Searching films that contain copper for a given surface energy

One candidate at a time, PBEsol calculations in the unnamed code give the surface energy of 13 films that contain copper until one reaches 2.10 J/m², within 0.07 J/m². The mean nearest-neighbour distance of every candidate is known from earlier calculations and listed below.

\begin{tabular}{lrrr}
\hline
candidate & crystal structure & film & mean nearest-neighbour distance (Å) \\
\hline
SrCaCu2P2(11-20) & P-3m1 & 4.0 Å & 2.4133 \\
ZnCuAgPt(110) & Pmm2 & 6.7 Å & 2.6000 \\
ZnGaCuIr(100) & I-4m2 & 3.8 Å & 2.4728 \\
Al4Ni5Cu(101) & P4/mmm & 11.3 Å & 2.4181 \\
NiCu(10-10) & R-3m & 5.7 Å & 2.4089 \\
Sc3AlCu2(101) & P4/mmm & 6.1 Å & 2.6630 \\
La2CoCuO6(11-20) & R-3 & 5.5 Å & 1.9347 \\
Ba2Cu2O3(100) & C2/m & 19.4 Å & 1.9737 \\
CoCu2(100) & C2/m & 6.1 Å & 2.4705 \\
In2CuAgS4(100) & I-4 & 14.0 Å & 2.3274 \\
ScCuSi(10-10) & P-62m & 5.5 Å & 2.5168 \\
CuScO2(11-20) & P6\_3/mmc & 6.4 Å & 1.8545 \\
Hf2Cu(001) & I4/mmm & 16.5 Å & 2.7835 \\
\hline
\end{tabular}

The choice rests on earlier results for films that contain copper. There, the surface energy is mostly higher where the mean nearest-neighbour distance is larger. The first candidate is Hf2Cu(001). Its surface energy comes out as 2.76 J/m². Too high. A crystal with a smaller mean nearest-neighbour distance comes next: ScCuSi(10-10), at 2.5168 Å. It gives 2.08 J/m². This is the crystal that was looked for.